Among 12 crystals of four elements, one with an effective hole mass of 0.371 mₑ, within 0.020 mₑ, was searched for by calculating candidates one by one with AK13 in VASP. The crystal structures used here had previously been relaxed with r2SCAN.

As a starting point, the following table gives the minimum direct gap of each candidate from earlier calculations.

| candidate | structure | minimum direct gap (eV) |
|---|---|---|
| ScAg2BiS4 | P2/m | 1.74 |
| MgPbAsP | I2_12_12_1 | 0.91 |
| YScAl2N4 | P2/m | 1.39 |
| BeAg2SnS4 | I-4 | 1.93 |
| AlGa3InAs5 | R3m | 0.96 |
| AlGa3InSb5 | R3m | 0.38 |
| AlGaIn2Sb4 | R3m | 0.35 |
| ScAg2SbS4 | P2/m | 1.43 |
| AlGa3InN5 | R3m | 1.47 |
| MgSnAsP | I2_12_12_1 | 1.99 |
| Al2AgAuO4 | P-6m2 | 2.56 |
| AlGa2As2P | Imm2 | 2.31 |

For crystals of four elements, earlier results indicate that the effective hole mass is mostly larger where the minimum direct gap is larger. This served as a guide in the search. For AlGaIn2Sb4, the first candidate, the calculated effective hole mass is 0.095 mₑ. With the value below the target, we turned to AlGa3InAs5, whose minimum direct gap is larger at 0.96 eV, giving 0.243 mₑ. Assuming a linear relation between the last two points, the target corresponds to a minimum direct gap of roughly 1.49 eV. Among the candidates left, AlGa3InN5 is closest at 1.47 eV, and it yields 0.686 mₑ. Next, YScAl2N4 was chosen for its smaller minimum direct gap of 1.39 eV, since the previous value was too high. It yields 0.525 mₑ. With the results in hand and the search rule applied, the wanted crystal is expected to have a minimum direct gap between 0.96 eV and 1.39 eV. Among the candidates not yet tried, none lies in that range, and the search therefore ends here. The closest value was found for AlGa3InAs5, namely 0.243 mₑ.